## Matching a given elastic constant C33 among crystals that contain tellurium

Among 10 crystals that contain tellurium, the one with an elastic constant C33 of 59.82 GPa, within 2.00 GPa, is sought. Candidates are calculated one after another with Stillinger-Weber, using LAMMPS 22 Jul 2025.

For each candidate, the volume per atom has been determined in earlier calculations:

| candidate | structure | volume per atom (Å³) |
|---|---|---|
| ZnTe | R3m | 28.39 |
| Cd5TeSe4 | I-4m2 | 28.87 |
| Zn4TeSe2S | I-4 | 23.54 |
| CdHg4Te4Se | I-4 | 32.58 |
| Cd4Te3Se | P-4m2 | 32.34 |
| ZnCd4Te3S2 | R3m | 28.98 |
| Cd3HgTe3S | R3m | 31.47 |
| Cd5HgTe4Se2 | P3m1 | 31.85 |
| Cd5TeSeS3 | R3m | 27.04 |
| Cd5Hg2TeS6 | R3m | 26.07 |

Previous results for crystals that contain tellurium show volume per atom and elastic constant C33 varying in opposite directions in most cases, those with a larger volume per atom having a lower elastic constant C33. This was used to direct the search. The search begins with Cd3HgTe3S, which gives 81.02 GPa. To lower the result, a candidate with a larger volume per atom is selected: CdHg4Te4Se (32.58 Å³), giving 60.20 GPa. As the result lies within the tolerance, the search ended with this crystal.